Search over share of Ga replaced by Al for a target density in GaAs (zinc blende)

For GaAs (zinc blende) we set out to find the share of Ga replaced by Al at which its density reaches 4.5 g/cm³, within 0.1 g/cm³, by calculation with GFN1-xTB in tblite. Only the settings 0, 25, 50, 75 and 100 % were available for runs, and no values between them have been computed.

We began at 0 % and obtained 5.0 g/cm³.
After the first run, made at an extreme of the range, came out too high, the direction of the search was fixed, and the following run at 25 % produced 4.8 g/cm³.
The direction was right but the step was too small, so the following run went further, to 50 %, where we found 4.5 g/cm³.
The result matches the target of 4.5 g/cm³ within the tolerance, and with three runs made the search was finished.